Target: an elastic constant C12 of 74.7 GPa, within 3.0 GPa. The candidates are 12 crystals of space group Fm-3m that contain oxygen. Their elastic constant C12 is calculated one by one with rigid-ion Morse in LAMMPS. The table below shows the volume per atom for each candidate. These values come from earlier calculations.

```
candidate,volume per atom (Å³)
SrMgTi2O6,11.604
Sr2TiSnO6,12.735
BaCaSn2O6,13.524
Ca6GeO8,13.923
Sr6ZrO8,17.715
Ba6GeO8,20.222
BaCaZr2O6,14.420
BaSrTi2O6,12.463
Ba2ZrTiO6,13.710
Ca2TiSnO6,12.135
Ba2ZrSnO6,14.395
Sr6GeO8,16.976
```

The candidates are crystals of space group Fm-3m that contain oxygen. For such crystals of space group Fm-3m that contain oxygen, earlier results link a larger volume per atom with a lower elastic constant C12 in most cases. The choice relies on this link.

The first candidate is BaCaSn2O6. Its elastic constant C12 comes out at 90.3 GPa. The result is too high. Next comes BaCaZr2O6, with a larger volume per atom of 14.420 Å³. Its value is 73.9 GPa. BaCaZr2O6 reaches the target of 74.7 GPa with 73.9 GPa. That took two runs.